**Maximum zone-centre phonon frequency without LO shift of BiSbTe2 (P3m1) as a function of biaxial strain in the (0001) plane**

Which biaxial strain in the (0001) plane gives BiSbTe2 (P3m1) a maximum zone-centre phonon frequency without LO shift of 162.81 cm⁻¹, within 0.60 cm⁻¹? Runs with PBE+D3(BJ) in the unnamed plane-wave code settle it. The search is limited to -3.6, -2.4, -1.2 and 0 %, as runs at other settings are not possible.

The first run, at -2.4 %, gives 167.10 cm⁻¹. The result is too high, and a single run cannot tell which way to move. At -3.6 % it is 170.95 cm⁻¹. The last two results, joined by a straight line, hit the target at about -1.1 %. A run at -1.2 %, the nearest setting, gives 163.05 cm⁻¹. That result is close enough to 162.81 cm⁻¹. The search stops after three runs.